In this example, the question is at which share of Bi replaced by Sb the lattice parameter a of PbBi2Te4 (single layer) reaches 4.4078 Å, within 0.0040 Å. To answer it, we run calculations with r2SCAN in the unnamed plane-wave code. Before you choose, check which settings are available. The calculations exist only for 0, 16.7, 66.7, 83.3 and 100 %.

The first calculation, at 16.7 %, gives 4.4484 Å.

Since the result is too high and a single run cannot show the direction, we try 0 % next, which gives 4.4611 Å.

From the last two runs, a linear estimate puts the target at roughly 70 %. We take 66.7 %, the nearest available setting, and obtain 4.4069 Å.

That is within the tolerance of the target, so the search is finished.